### Search among films with (110) faces for a target ionisation energy

Of 14 films with (110) faces, which reaches an ionisation energy of 6.823 eV, within 0.200 eV? Calculations with HSE06 in VASP 6.6.1 answer this, one candidate at a time. Structures were relaxed beforehand with PBE. Earlier calculations give the band gap for each candidate, as follows.

| candidate | crystal structure | film | band gap (eV) |
|---|---|---|---|
| SiGeSn2(110) | Imm2 | 12.4 Å, H-capped | 1.140 |
| YScInN3(110) | – | 10 Å, Y at the surface | 1.611 |
| MgSnAs2(110) | I-42d | 8.7 Å | 1.478 |
| SiCO4(110) | C222_1 | 13.5 Å | 5.080 |
| Al2AsP(110) | – | 8 Å, As at the surface | 1.889 |
| BeS(110) | zinc blende | 15.5 Å | 3.767 |
| GaSb(110) | zinc blende | 4.4 Å | 1.611 |
| ScAlN2(110) | P4/mmm | 8.7 Å | 2.462 |
| Si(110) | diamond | 17.4 Å, H-capped | 1.505 |
| C(110) | diamond | 11.4 Å, H-capped | 2.750 |
| In2Ge2O7(110) | C2/m | 16.0 Å | 3.132 |
| InN(110) | zinc blende | 7.1 Å | 1.311 |
| SiC(110) | zinc blende | 9.3 Å, H-capped | 2.986 |
| AgGaS2(110) | – | 8 Å, S at the surface | 2.762 |

Earlier results for films with (110) faces show that a larger band gap mostly goes with a higher ionisation energy. This guides the choice of candidates.

For Al2AsP(110), the first candidate, the ionisation energy is 5.952 eV. The result lies below the target, so C(110) is tried next, as its band gap is larger (2.750 eV). It gives 3.678 eV. Against the rule of thumb, C(110) moved the result away from the target. The band gap does not decide alone. With the result too low, the next choice is SiCO4(110), which has a larger band gap (5.080 eV). The calculation gives 10.031 eV. Following a linear estimate, the target should lie at a band gap of about 3.903 eV. No remaining crystal is closer to this than BeS(110), at 3.767 eV. Its result is 7.136 eV. Too high. Next is a crystal with a smaller band gap: In2Ge2O7(110), at 3.132 eV. It gives 8.590 eV. Contrary to the rule of thumb, the result for In2Ge2O7(110) moved away from the target, which shows that band gap is not all that counts. Since the result lies above the target, the next candidate should have a smaller band gap. The crystal AgGaS2(110), with 2.762 eV, gives 6.691 eV. That is close enough to the target, and this crystal is the one looked for.